# SnTeSe (P6_3mc): choosing the pressure to obtain a given lattice parameter a

We seek the pressure at which SnTeSe (P6_3mc) attains a lattice parameter a of 3.958 Å, within 0.002 Å, using PBE+D3(BJ) calculations in GPAW 26.7.0. Calculations are, however, available only at 0, 0.5, 1 and 1.5 GPa, so the answer must be drawn from these settings alone.

Starting at 0 GPa, one obtains 3.975 Å.
It is known that pressure usually shortens the lattice parameters. As the result obtained so far is too high, the search moves accordingly to 0.5 GPa, where the value is 3.959 Å.
This falls within the tolerance, and the search concludes after two runs.